Among 12 crystals that contain oxygen, we look for a mean nearest-neighbour distance of 2.14 Å, allowing 0.03 Å. Candidates are calculated one after another with PBEsol in VASP 6.6.1.

Each candidate's mean atomic mass is already available, as shown below.

\begin{tabular}{lrr}
\hline
candidate & structure & mean atomic mass (u) \\
\hline
Ca2ZnCl2O2 & I4/mmm & 35 \\
Cs2AgAuO2 & Fmmm & 100 \\
MgZn2Be2O5 & Cm & 25 \\
GaCdCuO3 & P3m1 & 49 \\
SrCaH4C2Cl2O6 & Cm & 20 \\
CaZrTiPbO6 & P4mm & 48 \\
SrHfTi2O6 & R32 & 46 \\
Ga3InO6 & R-3 & 42 \\
LiLaTa2O6 & P4/mmm & 60 \\
FeCuP2O7 & C2 & 27 \\
TaNb2PO10 & P-4 & 40 \\
GdScO3 & P3m1 & 50 \\
\hline
\end{tabular}

Earlier results for crystals that contain oxygen show that those with a higher mean atomic mass mostly have a larger mean nearest-neighbour distance, which guides our choice among them.

1. The first result, for GaCdCuO3, is 2.09 Å.
2. The value is too low, and GdScO3, having a higher mean atomic mass of 50 u, is therefore examined. It gives 2.16 Å.

This is the crystal we were after, which completes the search.